We searched for the share of Zr replaced by Ti that brings the volume per atom of YZr2Hf (Pmm2) to 24.20 Å³ within 0.10 Å³, using PET-OMat-S in UPET 0.3.1. No setting other than 0, 25, 50, 75 and 100 % can be run.

A first calculation at 75 % yields 22.86 Å³. Since the value is too low and one run leaves the direction open, we test 25 % and get 24.16 Å³. That is within tolerance, so no further run is needed. The search took two runs.